At which biaxial strain in the (0001) plane does the in-plane stress of SiO2 (P6_3/mmc) reach -3.61 GPa, within 0.70 GPa? To answer this I ran calculations with PET-OMat-S+D3(BJ) in UPET. As it stands, we can compute results at -2.4, -1.2, +1.2 and +2.4 % and at no other settings.

The starting point was +2.4 %, where the result was 6.42 GPa. It is known that more stretching needs more tensile stress. As the value was too high, the next run used -1.2 %, and the result was -3.40 GPa. As this is within the tolerance, no further runs were needed. The search took two runs in total.